I searched for the biaxial strain in the (111) plane at which the calculated electronic permittivity of BN (zinc blende) equals 4.69 within 0.01. All runs used PBEsol in Quantum ESPRESSO. I could run the calculations only at the following settings: -1.5, 0, +1.5 and +3 %.

I began at +1.5 %, which gave 4.65.

The result lay below the target, and with only one run the direction was unclear. A run at +3 % gave 4.69.

The result meets the target of 4.69 within the tolerance, which ended the search after two runs.